This workflow searches for the biaxial strain in the (001) plane that brings the volume per atom of Ge3SnSe4 (C2/m) to 23.73 Å³ (tolerance 0.03 Å³). Each run is a WC calculation in SIESTA 5.4.2. The permitted settings are fixed at -1, -0.5, 0, +0.5 and +1 %, and no other values can be requested.

The first run, at 0 %, gives 23.41 Å³. Because stretching a crystal usually gives it more volume and the current value is too low, the workflow selects +1 % as the next setting. It returns 23.71 Å³. The result is close enough to 23.73 Å³, and the search stops here after two runs.